Here the question is which of 11 crystals of space group I-42d that contain nitrogen reaches a band gap of 2.72 eV, within 0.10 eV. The candidates are calculated with HSE06@PBE in GPAW 26.7.0, one at a time. The crystal structures were relaxed beforehand with PBEsol, a different method from the one used for these values.

The following table lists the candidates together with their mean atomic mass, which is already known.

| candidate | mean atomic mass (u) |
|---|---|
| MgHfN2 | 57.70 |
| InAlN2 | 42.45 |
| MgSnN2 | 42.76 |
| YGaN2 | 46.66 |
| NaPN2 | 20.49 |
| AgPN2 | 41.71 |
| SiPb2N4 | 71.22 |
| B2PN | 16.65 |
| ZnCN2 | 26.35 |
| BeSiN2 | 16.28 |
| GaInN2 | 53.14 |

In earlier results for crystals of space group I-42d that contain nitrogen, the mean atomic mass and the band gap have mostly moved in opposite directions, so that a higher mean atomic mass usually means a smaller band gap. We follow this pattern when choosing the next candidate. We begin with SiPb2N4. Its band gap comes out as 0.52 eV. Below the target: a lower mean atomic mass is needed, and YGaN2, at 46.66 u, gives 3.70 eV. Joining the last two results with a straight line points to a mean atomic mass near 54.23 u. The closest remaining candidate is GaInN2, at 53.14 u, which yields 1.48 eV. After three runs, it is worth taking stock. The rule behind the search, together with the values computed so far, places the wanted mean atomic mass between 46.66 u and 53.14 u. None of the candidates left to try has a value in that interval, so the search stops at this point. Of the crystals computed, YGaN2 came closest, at 3.70 eV.